Which of 11 crystals of three elements has a density of 11.929 g/cm³, within 0.300 g/cm³? To find out, I calculated the density with PBEsol in Quantum ESPRESSO for one candidate after another. Each candidate is listed below with its mean atomic mass, known in advance.

```
candidate  structure  mean atomic mass (u)
NbFe6Pb6      P6/mmm                 128.6
Al5B2N7          R3m                  18.2
CdZnS2          P3m1                  60.5
GaAlSb2         P3m1                  85.1
Ir2Pb2O5      P4/mmm                  97.6
Al3CoCu         I4mm                  40.7
LiAl2Ru      Heusler                  40.5
VMnSi4          C2/m                  36.4
TaAlO4          Pbcn                  45.3
Ti3SiO8         Cmmm                  25.0
HfSi3S8         C2/m                  43.3
```

The choice of candidates follows earlier results for crystals of three elements: there, those whose mean atomic mass is higher mostly have a density that is higher as well. The first candidate was Ti3SiO8. Its density came out as 4.275 g/cm³. To bring the value up, I turned to a crystal with a higher mean atomic mass. That was Ir2Pb2O5, at 97.6 u, which gave 11.826 g/cm³. This crystal is the one I was looking for, so the search ends here.